# Search for a target ionisation energy among films with (110) faces

The question considered is which of 11 films with (110) faces reaches an ionisation energy of 7.825 eV, with a tolerance of 0.200 eV. The ionisation energy is computed candidate by candidate, with PBE in CP2K. All calculations start from structures previously relaxed with PBEsol.

Earlier calculations give the following values of band gap for the candidates.

| candidate | crystal structure | film | band gap (eV) |
|---|---|---|---|
| ZnS(110) | zinc blende | 9.5 Å | 2.47 |
| ZrSiO4(110) | I4_1/amd | 7.0 Å | 4.24 |
| Sc3AlInN5(110) | I4mm | 4.5 Å | 0.73 |
| GaN(110) | – | 11 Å, Ga at the surface | 1.56 |
| HfTiO4(110) | I4_1md | 4.7 Å | 3.86 |
| InP(110) | zinc blende | 12.5 Å | 1.13 |
| Si2N2O(110) | Cmc2_1 | 9.4 Å | 3.94 |
| Al5As2P3(110) | – | 10 Å, As at the surface | 0.84 |
| YScInN3(110) | I4mm | 4.7 Å | 0.64 |
| YNbO4(110) | C2/c | 9.5 Å | 3.46 |
| Si3Ge(110) | Pmn2_1 | 10.4 Å, H-capped | 1.39 |

Earlier results for films with (110) faces show that those with a larger band gap mostly have a higher ionisation energy. This guides the choice of the next candidate.

1. The first calculation, for Si2N2O(110), yields 6.824 eV.
2. Since the result is below target, ZrSiO4(110) is chosen for its larger band gap of 4.24 eV. It gives 7.811 eV.

The search therefore ends with this crystal, having required two runs in total.